**Finding the strain along [110] under uniaxial stress that gives CdSiP2 (I-42d) the wanted minimum direct gap**

We looked for the strain along [110] under uniaxial stress at which the minimum direct gap of CdSiP2 (I-42d) comes to 2.082 eV, give or take 0.004 eV. All runs were done with HSE06 in the unnamed plane-wave code. We only have calculations at -2.4, -1.6, -0.8 and 0 %, so those are the settings to choose from.

A first calculation at 0 % comes out at 2.015 eV. At the end of the range, the first run gave a value that is too low. That leaves settings on one side only. Next is -1.6 %, which gives 2.080 eV. This lands within the tolerance around the target of 2.082 eV, so no further runs are needed.